## Finding the thickness of a film with (110) faces that gives Y4TaN5 (I4) a chosen work function

Which thickness of a film with (110) faces gives Y4TaN5 (I4) a work function of 2.651 eV within 0.002 eV? Runs with r2SCAN in the unnamed plane-wave code answer this. Of all settings, only 5.3, 10.5, 15.8 and 21.1 Å can be used for runs.

The first run, at 15.8 Å, gives 2.645 eV. Too low. One run does not show which way to go, so a second run at 5.3 Å: 2.533 eV.

Going the other way, to 21.1 Å, gives 2.650 eV. The search is complete after three runs, as this result lies within tolerance.

Below are all runs, in the order they were made.

<table>
<tr><th>thickness (Å)</th><th>work function (eV)</th></tr>
<tr><td>15.8</td><td>2.645</td></tr>
<tr><td>5.3</td><td>2.533</td></tr>
<tr><td>21.1</td><td>2.650</td></tr>
</table>